The question addressed was at which thickness of a film with (11-20) faces the mean nearest-neighbour distance of BaAlSi (P-6m2) attains 2.7847 Å, within 0.0030 Å. It was answered by PBEsol calculations performed with GPAW. Runs are available at 4.3, 6.4, 8.6 and 10.7 Å only.

Initially, 4.3 Å was used, and 2.7269 Å was obtained. A value below the target was obtained in the first run, which used a setting at one end of the range. The search is therefore continued on the one remaining side, with 6.4 Å. The result is 2.7511 Å.

The direction of the last step was correct, but a larger change was required. At 8.6 Å, 2.7841 Å was obtained. The tolerance is met, and the search is concluded with three runs in total.